Searching crystals that contain copper for a target mean nearest-neighbour distance

Among 17 crystals that contain copper, we looked for a mean nearest-neighbour distance of 2.2970 Å, within 0.0400 Å. The mean nearest-neighbour distance was computed with SevenNet-0 in SevenNet for one candidate at a time.

For each candidate, the table gives the known mean atomic mass.

| candidate | structure | mean atomic mass (u) |
|---|---|---|
| Ga4NiCu4Au | P4mm | 78.87 |
| InNi2CuBi | P3m1 | 100.95 |
| Al2NiCu | Cm | 44.05 |
| MgCuNF | P3m1 | 30.21 |
| AlCuAg | P3m1 | 66.13 |
| V2Cu3Sb4 | P6_3/mmc | 86.62 |
| CuScO2 | R3m | 35.12 |
| GaCuO2 | P3m1 | 41.32 |
| Cs2InCuBr6 | Fm-3m | 92.36 |
| Cr2CuS4 | I4_1/amd | 42.25 |
| Cu2SiTe3 | Imm2 | 89.66 |
| MgCuO2 | P-6m2 | 29.96 |
| NaGaInCuO4 | P3m1 | 41.88 |
| BaYCuAgO5 | P4mm | 53.07 |
| Al5CoCuIrRu2 | Pm | 65.17 |
| ZrCu | CsCl type | 77.39 |
| AlCuPd2 | Pmmm | 75.84 |

We guided the choice by a trend seen in earlier results for crystals that contain copper. Those with a higher mean atomic mass mostly show a larger mean nearest-neighbour distance.

The first calculation, for Al5CoCuIrRu2, gives 2.5280 Å. To lower the result, we chose Al2NiCu, whose mean atomic mass is lower (44.05 u). This gives 2.4772 Å. The result exceeds the target. MgCuNF, with its lower mean atomic mass of 30.21 u, gives 1.8960 Å. The linear estimate for the mean atomic mass is 39.76 u. Among those left, GaCuO2 is closest, at 41.32 u. Its value is 1.9120 Å. The result falls short of the target. Cr2CuS4, with its higher mean atomic mass of 42.25 u, gives 2.3034 Å. The result lies within the tolerance. This crystal is the one sought for a target of 2.2970 Å, found after five runs.